This section looks for the biaxial strain in the (0001) plane at which WMoSe4 (P-6m2) has a band gap of 0.94 eV. A deviation of 0.01 eV is allowed. The calculations use TASK in GPAW 26.7.0. A relaxation with PBE+D3(BJ) was done first. The calculations here use the resulting structures. The calculations can only be done at 0, +0.75, +1.5 and +2.25 %.

At 0 %, the first run gives 1.09 eV. A value above the target at the end of the range leaves only one direction open. The run with +0.75 % comes next and gives 1.07 eV. The last change helped, but the target is still not met. The next setting, +1.5 %, goes further in the same direction. It gives 0.94 eV. This is within the tolerance. The search is complete.